### Selection of a crystal with a given electron affinity from films that contain lead

Using GPAW and LDA, the electron affinity is calculated for candidates from a set of 10 films that contain lead, one at a time, until a value within 0.06 eV of 3.45 eV is found. Structural relaxation was performed separately, with rev-vdW-DF2.

Table: band gap of each candidate, taken from earlier calculations.

```
candidate                         film  band gap (eV)
Pb2Cl3F(001)     9 Å, F at the surface            3.7
PbSe(110)      13 Å, Pb at the surface            0.8
PbCl2(001)      9 Å, Cl at the surface            3.2
PbSnS2(110)    12 Å, Pb at the surface            0.9
ZnPbS2(110)     8 Å, Zn at the surface            0.4
SnPb2Se3(110)  13 Å, Sn at the surface            0.7
GePbS2(110)     8 Å, Ge at the surface            0.8
PbS(110)        8 Å, Pb at the surface            1.2
Pb2BrCl3(001)   9 Å, Br at the surface            3.0
GePb2Se3(110)  13 Å, Ge at the surface            0.5
```

Among films that contain lead, a larger band gap has mostly gone with a smaller electron affinity in earlier results. The next candidate is chosen on this basis.

The search begins with PbS(110), which gives 3.68 eV. Above target. Selecting a larger band gap: Pb2BrCl3(001), band gap 3.0 eV, result 3.54 eV. Since the value exceeds the target, the search moves to a larger band gap. PbCl2(001), at 3.2 eV, gives 3.47 eV. The result agrees with the target of 3.45 eV within the tolerance. This crystal is therefore the one sought, found after three runs.